The formation energy of Sc3InN4 (Cmmm) is to be brought to -0.791 eV/atom, within 0.030 eV/atom, by adjusting the share of Sc replaced by Al. All runs use PBE in Quantum ESPRESSO. Results can be obtained at 0, 33.3, 66.7 and 100 %. Intermediate or additional settings are not available.

The first run, at 0 %, gives -1.336 eV/atom.

An extreme setting was used for the first run, and the resulting value fell short of the target. The remaining settings all lie on one side of it. Of these, 33.3 % came next and gave -1.078 eV/atom.

From the last two runs, a linear estimate puts the target at approximately 70 %. The nearest setting that can be used is 66.7 %, which gives -0.779 eV/atom.

With this result inside the tolerance, the search stops.